This search looks among 15 crystals of three elements for one whose effective hole mass equals 1.3 mₑ, within 0.1 mₑ. Candidates are calculated one after the other with PBEsol in ABINIT 10.8.3.

The following table gives the band gap of the candidates, as obtained in earlier calculations.

| candidate | band gap (eV) |
|---|---|
| AlGa3O6 (R3) | 3.365 |
| SiGeO4 (P2_1/c) | 3.044 |
| Al2GaN3 (I4/mmm) | 2.572 |
| Al5Sb3As2 (I-4m2) | 0.716 |
| Al3AsP2 (P3m1) | 1.228 |
| Zn5Te4Se (I-4) | 1.191 |
| AlGa3P4 (Cm) | 1.470 |
| Si4SnC5 (Imm2) | 0.806 |
| Al3As2P (I-4m2) | 1.331 |
| Ga2AsP (P-4m2) | 1.029 |
| Ga5SbP4 (I-4m2) | 0.682 |
| YGaO3 (cubic perovskite) | 2.752 |
| Mg4TeS3 (Pm-3m) | 1.742 |
| GaAlN2 (Pmc2_1) | 2.981 |
| Al5As2P3 (R3m) | 1.225 |

Previous results for crystals of three elements point to a common trend, in which candidates with a larger band gap mostly have a larger effective hole mass. This trend is used to pick the next candidate.

The search begins with AlGa3P4, which gives 0.2 mₑ.

The result is below the target. The search therefore moves to a crystal with a larger band gap, AlGa3O6 (3.365 eV), which gives 1.5 mₑ.

The last two results, joined by a straight line, meet the target at a band gap of about 3.073 eV. Of the remaining crystals, SiGeO4 (3.044 eV) is closest. It gives 1.3 mₑ.

The search is complete after three runs, because this crystal matches the target within the tolerance.